## Biaxial strain in its plane and the maximum zone-centre phonon frequency without LO shift of CdI2 (single layer)

At which biaxial strain in its plane does CdI2 (single layer) reach a maximum zone-centre phonon frequency without LO shift of 150.73 cm⁻¹, to within 1.00 cm⁻¹? This is settled by PBEsol+D3 calculations run in SIESTA. We can run at -3, -1.5, 0, +1.5 and +3 %, with nothing in between.

A first run is made at 0 % and gives 163.24 cm⁻¹.

That is too high, and one run does not show which way to move, so a second run goes at +3 %. It gives 151.23 cm⁻¹. Close enough to 150.73 cm⁻¹. Done after two runs.